Which share of Ge replaced by Zr gives Pd4SiGe (P-6) the wanted volume per atom

The aim is to find the share of Ge replaced by Zr at which Pd4SiGe (P-6) has a volume per atom of 15.13 Å³, to within 0.05 Å³. Calculations use r2SCAN in VASP 6.6.1. Runs are possible only at 0, 33.3, 66.7 and 100 %, so the answer is limited to these settings.

At 100 %, the first result is 15.61 Å³. Run one was made at the edge of the available settings. Its value was too high, which leaves settings on one side only. Setting 33.3 % comes next and gives 14.97 Å³. The target sits between the runs at 33.3 % and 100 %. At 66.7 %, between them, the value is 15.12 Å³. The result is close enough to 15.13 Å³, and no further runs are needed.